Adjusting share of C replaced by Si to reach a chosen maximum zone-centre vibration frequency in C (diamond)

Which share of C replaced by Si brings the maximum zone-centre vibration frequency of C (diamond) to 621.7 cm⁻¹, within 50.0 cm⁻¹? Calculations with Tersoff, done in LAMMPS, settle this. Runs are possible only at 0, 50, 87.5 and 100 %.

First run at 87.5 %. Result: 817.3 cm⁻¹.

The result lies above the target. A second run at 100 % is needed to find the direction. It gives 626.7 cm⁻¹. This is within the tolerance. The search ends.